Which of 16 crystals that contain oxygen has a bulk modulus of 260.3 GPa, within 8.0 GPa? We answer this by calculating the bulk modulus of one candidate after another with r2SCAN in the unnamed plane-wave code. The following table lists the formation energy of the candidates, taken from earlier calculations.

| candidate | structure | formation energy (eV/atom) |
|---|---|---|
| LuNbSiGeO8 | I-4m2 | -2.847 |
| GaCuO2 | R-3m | -1.510 |
| Zr4HfO10 | I4/m | -3.697 |
| BaTaO3 | cubic perovskite | -3.139 |
| Ca4BiAsO | I4mm | -1.841 |
| MgCdO2 | P3m1 | -1.970 |
| Ca3MgO4 | P4/mmm | -3.068 |
| Cu3AgO2 | R-3m | -0.438 |
| MgZnO2 | Pmn2_1 | -2.222 |
| NbO2 | rutile | -2.743 |
| ZnCdO2 | P3m1 | -1.352 |
| Ca2AlRuO6 | Fm-3m | -2.560 |
| Mg4SiSnO8 | F-43m | -2.717 |
| HfSiN2O | P2_1 | -1.991 |
| SrBiSbO6 | P312 | -1.783 |
| Ba2Fe2Se2OF2 | I4/mmm | -2.302 |

Earlier results for crystals that contain oxygen link a higher formation energy to a lower bulk modulus in most cases, and the candidates are chosen accordingly.

The first candidate is HfSiN2O, with a calculated bulk modulus of 86.4 GPa. Being below the target, the result calls for a lower formation energy. The next candidate, Zr4HfO10 at -3.697 eV/atom, gives 259.8 GPa. The search is thus complete after two runs, with this crystal as the result.